The task is to find the pressure at which GaInCu2S4 (I-42m) has a lattice parameter c of 10.496 Å, within 0.010 Å, using PBEsol calculations in VASP. Here the choice is restricted: a run can be set up at 0, 1.5, 3, 4.5 and 6 GPa, but nowhere else.

Starting at 0 GPa, the calculation gives 10.691 Å. The result so far is too high, and physics points the way: pressure usually shortens the lattice parameters. Moving accordingly to 3 GPa gives 10.559 Å. The last two points, joined by a straight line, suggest about 4.4 GPa. Taking the nearest setting, 4.5 GPa, the result is 10.499 Å. With that, the target of 10.496 Å is met within the tolerance after three runs.